**Which of the crystals that contain gadolinium has the wanted mean nearest-neighbour distance?**

Among 14 crystals that contain gadolinium, we want one whose mean nearest-neighbour distance is 2.0670 Å, within 0.0200 Å. The mean nearest-neighbour distance comes from HSE06 calculations in the unnamed plane-wave code, one crystal at a time. For every candidate, the mean atomic mass is known in advance. Here it is.

| candidate | structure | mean atomic mass (u) |
|---|---|---|
| GdGaO3 | C2/m | 55.0 |
| Gd4BiSbO4 | P4/mmm | 102.4 |
| Gd2O3 | P-3m1 | 72.5 |
| Gd2BiO2 | I4/mmm | 111.1 |
| Gd3GaO6 | Cm | 63.7 |
| Gd3GaO6 | R3 | 63.7 |
| Gd2SbO2 | I4/mmm | 93.7 |
| GdGa3O6 | C2/m | 46.2 |
| GdGa3O6 | R3 | 46.2 |
| GdGaO3 | R3c | 55.0 |
| Gd3YSc4O12 | Pm | 46.6 |
| Gd2C | R-3m | 108.8 |
| GdY3Sc4O12 | Pm | 39.8 |
| Gd4BiSbC4 | P4/mmm | 100.8 |

Earlier results for crystals that contain gadolinium show a pattern. Those with a higher mean atomic mass mostly have a larger mean nearest-neighbour distance. This guides our choice.

The first candidate is GdGaO3 (R3c). The calculation gives 2.0139 Å.

The result is too low. Next comes a crystal with a higher mean atomic mass. We take Gd3GaO6 (Cm) (63.7 u) and get 2.0673 Å.

This matches the target of 2.0670 Å. The search ends here.